Using r2SCAN+D3(BJ)-ATM in the unnamed code, we look for the strain along [100] under uniaxial stress at which Ti3IrSi4 (Pm) reaches a volume per atom of 14.140 Å³, allowing 0.006 Å³ either way. Only a fixed set of settings is available for runs, namely -2.25, -1.5, -0.75 and 0 %.

We start at 0 % and get 14.178 Å³. Given that stretching a crystal usually gives it more volume, and with the last value too high, the search moves on to −0.75 %. That run gives 14.136 Å³. That lands within the tolerance, so we are done after two runs. For reference, interpolation between the runs gives about −0.679 % for exactly 14.140 Å³.